We go through 8 crystals that contain silicon one at a time, computing the density of states near the Fermi level with PBE+D3(BJ) in Quantum ESPRESSO, until one lands within 0.01 states/eV per atom of 0.33 states/eV per atom. We take structures that were relaxed beforehand with PBEsol, not with the method of these calculations. Each candidate comes with a known mean atomic mass, as follows:

```json
[
  {"candidate": "InSi", "structure": "wurtzite", "mean atomic mass (u)": 71.45},
  {"candidate": "Si4Ge3C", "structure": "Amm2", "mean atomic mass (u)": 42.78},
  {"candidate": "InSi", "structure": "rock salt", "mean atomic mass (u)": 71.45},
  {"candidate": "Si2GeC", "structure": "Pm", "mean atomic mass (u)": 35.20},
  {"candidate": "CdAuSi", "structure": "Fmmm", "mean atomic mass (u)": 112.49},
  {"candidate": "InSi", "structure": "I-4m2", "mean atomic mass (u)": 71.45},
  {"candidate": "CdCuSi", "structure": "Fmmm", "mean atomic mass (u)": 68.01},
  {"candidate": "LaSi2Ge2", "structure": "P-3m1", "mean atomic mass (u)": 68.07}
]
```

For crystals that contain silicon, earlier results link a higher mean atomic mass to a higher density of states near the Fermi level in most cases. That guides which candidate comes next.

Si2GeC goes first, with a density of states near the Fermi level of 0.07 states/eV per atom. That is too low, so we move to a crystal with a higher mean atomic mass: InSi (wurtzite), at 71.45 u. It gives 0.45 states/eV per atom. A straight line through the last two results puts the target at a mean atomic mass of about 60.00 u. Of the candidates left, CdCuSi comes nearest (68.01 u) and gives 0.33 states/eV per atom. The result meets the target of 0.33 states/eV per atom, so this crystal is the answer.